For Ge2Se3S (C2), the question is what biaxial strain in the (001) plane gives an effective electron mass of 0.757 mₑ, within 0.010 mₑ. Runs at different settings were calculated in GPAW with r2SCAN. Only a fixed set of settings is available for the runs, namely -2.4, -1.2, 0, +1.2 and +2.4 %.

Starting at 0 %, the calculated value is 0.816 mₑ. The result lies above the target, but with only one run it is not clear which way to move. A second run at -1.2 % gives 0.760 mₑ. The target of 0.757 mₑ is reached at -1.2 %, where the value is 0.760 mₑ. This needed two runs.